This section searches 11 crystals of space group C2/m for one with a formation energy of −0.943 eV/atom. A deviation of 0.030 eV/atom is allowed. Each candidate is calculated separately with PBEsol in VASP 6.6.1.

The next table shows one value per candidate. It is the mean nearest-neighbour distance, taken from earlier calculations.

| candidate | mean nearest-neighbour distance (Å) |
|---|---|
| TaNb4As5 | 2.61 |
| Al3Pt | 2.58 |
| Hf8Si7Ge | 2.69 |
| Mg6Sb2AsP | 2.65 |
| MoP2 | 2.38 |
| V5SnN6 | 2.02 |
| ZrHfCo4Si4 | 2.34 |
| ZnPb2O3 | 2.10 |
| SrHfNi4Si4 | 2.38 |
| WP2 | 2.38 |
| W4Mo | 2.72 |

The choice of candidate follows earlier results. For crystals of space group C2/m, the mean nearest-neighbour distance and the formation energy mostly rise together.

The search begins with MoP2. Its formation energy is −0.608 eV/atom. The last result is above the target. So I looked for a smaller mean nearest-neighbour distance. ZnPb2O3 has a mean nearest-neighbour distance of 2.10 Å and gives −1.139 eV/atom. This is too low. The next choice is ZrHfCo4Si4, which has a larger mean nearest-neighbour distance of 2.34 Å. Its result is −0.866 eV/atom. After three runs, no matching crystal was found. The search rule and the earlier results set the expected mean nearest-neighbour distance between 2.10 Å and 2.34 Å. However, no untried candidate has a mean nearest-neighbour distance in this interval. The nearest result belongs to ZrHfCo4Si4, with a value of −0.866 eV/atom.